For AlAs (wurtzite), the band gap depends on the thickness of a film with (10-10) faces. The search seeks a band gap of 1.94 eV, within 0.01 eV. The calculations use VASP 6.6.1 with r2SCAN. The possible settings are 3.5, 7, 10.5 and 14 Å. Values between them were not calculated.

A first calculation at 3.5 Å yields 2.92 eV. A result that is too high at an extreme setting leaves settings on one side only. The search therefore continued with 7 Å. This run gave 1.94 eV. This is close enough to the target. The search took two runs in all.